Finding the share of C replaced by Ge for a set lattice parameter c in TiTa2NbC4 (Cmmm)

The search varies the share of C replaced by Ge until the lattice parameter c of TiTa2NbC4 (Cmmm) matches 3.15 Å within 0.01 Å, using LDA in VASP. Runs are possible at 0, 6.25, 12.5 and 25 % only.

Starting at 12.5 %, the calculation gives 3.19 Å. That exceeds the target. To learn which way to go, a second run at 0 % follows and returns 3.10 Å. A straight line through the last two runs reaches the target at about 6.9 %. The nearest available setting is 6.25 %, and it gives 3.15 Å. The value falls within the tolerance of the target, which ends the search.